# Target volume per atom for VO2 (rutile): search over strain along [001] under uniaxial stress

The strain along [001] under uniaxial stress is sought at which VO2 (rutile) has a volume per atom of 9.60 Å³, to within 0.01 Å³. The volume per atom is calculated with PBEsol using VASP. Runs can be performed at -2, -1, 0, +1 and +2 %, and at no other setting.

Starting at 0 %, the calculation returns 9.64 Å³. It is known that stretching a crystal usually gives it more volume. As the value was too high, the search moved to -1 %, and the result was 9.60 Å³. This is within the tolerance, and the search was stopped after two runs.